Tuning the density of MgZn4S5 (R3m) by adjusting the pressure

The target is a density of 3.872 g/cm³ for MgZn4S5 (R3m), to within 0.030 g/cm³. Runs with PET-MAD-S 1.6 in UPET at different values of the pressure are used to locate it. The available settings for this search are 0, 4, 8 and 16 GPa, so the answer has to be taken from these alone.

At 0 GPa, the starting point, the result is 3.674 g/cm³. With the value too low, the choice of the next setting follows from the fact that pressure raises the density. Accordingly, 8 GPa is tried next, and it yields 4.030 g/cm³. Drawing a straight line through the two most recent points gives roughly 4.4 GPa for the target. The closest setting we can use is 4 GPa, and it yields 3.865 g/cm³. The search is therefore complete after three runs.